You wanted to know which of the 14 crystals that contain sodium has a band gap of 2.91 eV, within 0.10 eV. Since the band gap has to be calculated for one candidate at a time, I ran them one after another with LDA (VWN) in FLEUR. For the structures, I took the ones previously relaxed with PBE.

I started from the known mean atomic mass of each candidate, listed in the table below.

| candidate | mean atomic mass (u) |
|---|---|
| NaLi7O4 (P-43m) | 11 |
| NaTiAgWO6 (R3) | 46 |
| NaLiS (half-Heusler) | 21 |
| Rb3NaH4 (Pm-3m) | 35 |
| RbNaH2 (P4/mmm) | 28 |
| NaAu2 (cubic Laves) | 139 |
| Na2PtO3 (Fddd) | 48 |
| NaLaHf2O6 (P4/mmm) | 61 |
| NaBiS2 (I4_1/amd) | 74 |
| BaNaIn3P4 (P-43m) | 70 |
| Na2O (antifluorite) | 21 |
| NaLi2Ga3Se3S3 (P31m) | 48 |
| BaNaGa3P4 (P-43m) | 55 |
| NaBiS2 (R-3m) | 74 |

Since earlier results for crystals that contain sodium show that a higher mean atomic mass mostly comes with a smaller band gap, I let this guide the choice. For Rb3NaH4, the first one I calculated, the result was 1.27 eV. Being too low, the result pointed to a crystal with a lower mean atomic mass. That was NaLi7O4, at 11 u, with a result of 4.40 eV. To bring the value down, the next candidate needed a higher mean atomic mass, so I took RbNaH2 (28 u), which gave 1.76 eV. The value fell short, so I went on to NaLiS, whose mean atomic mass of 21 u is lower. It came out at 2.86 eV. That matches 2.91 eV, so this crystal is the one the search was after.